Setting the mean nearest-neighbour distance of ZrTiO4 (Cmmm) by adjustment of the biaxial strain in the (001) plane

At what biaxial strain in the (001) plane does the mean nearest-neighbour distance of ZrTiO4 (Cmmm) come to 1.971 Å, within a tolerance of 0.001 Å? This is settled by calculations at the rigid-ion Morse level in LAMMPS. Calculations are, however, available only at -0.5, 0, +0.5 and +1 %, so the answer must be drawn from these settings alone.

We begin at 0 %, which gives 1.977 Å. Because stretching a crystal usually moves its atoms apart, a value that is too high indicates which side of the range to explore. The next run, at −0.5 %, yields 1.971 Å. With the target met to within the tolerance, nothing further is required.